Finding the biaxial strain in the (0001) plane at which Ga7InSe8 (P3m1) reaches a target minimum direct gap

This section seeks the biaxial strain in the (0001) plane that brings the minimum direct gap of Ga7InSe8 (P3m1) to 2.372 eV, within 0.050 eV. The calculations are done with HSE06@PBE in GPAW. The crystal structures had been relaxed beforehand with PBE+D3(BJ). Within this work, runs are possible at -4.5, -3, -1.5 and 0 % and at no other settings.

First, 0 % is tried, giving 1.305 eV. Because the opening run already used the outermost setting and came out too low, the search could move in one direction only. The next run used -3 %, with the result 2.064 eV. A straight line through the last two runs reaches the target at about -4.2 %. The nearest available setting is -4.5 %, and it gives 2.365 eV. Since this result is close enough to the target of 2.372 eV, the search ends.